Selecting from crystals of space group P4/mmm that contain fluorine on the basis of density

To find which of 11 crystals of space group P4/mmm that contain fluorine reaches a density of 4.7 g/cm³ within 0.1 g/cm³, calculations with AM05 in SIESTA 5.4.2 are made candidate by candidate. Listed below is the mean atomic mass of every candidate, which is known in advance.

```
candidate  mean atomic mass (u)
RbNaF2                       37
HfSF2                        62
TiSF2                        29
Rb2CdPbF6                    60
K2FeCuF6                     31
CsBr2F                       78
K2NaScF6                     26
Cs2CuSbF6                    57
CaCdF4                       38
ZrSF2                        40
Li2ClF                       17
```

Earlier results for crystals of space group P4/mmm that contain fluorine show that those with a higher mean atomic mass mostly have a higher density, which guides the choice among these candidates.

For K2FeCuF6, the first candidate, the result is 3.7 g/cm³. With the result below the target, ZrSF2 is chosen for its higher mean atomic mass of 40 u. It gives 3.2 g/cm³. Against expectation, ZrSF2 led away from the target, so factors besides the mean atomic mass matter. The search continues nonetheless. Next, because the value is too low, comes HfSF2, whose mean atomic mass of 62 u is higher. Its result is 5.0 g/cm³. On a straight line through the two latest results, the target lies near a mean atomic mass of 58 u. Among the remaining candidates, Cs2CuSbF6 (57 u) is closest and yields 4.7 g/cm³. Since this is within the tolerance of the target value, this crystal is the one that was looked for, found after four runs.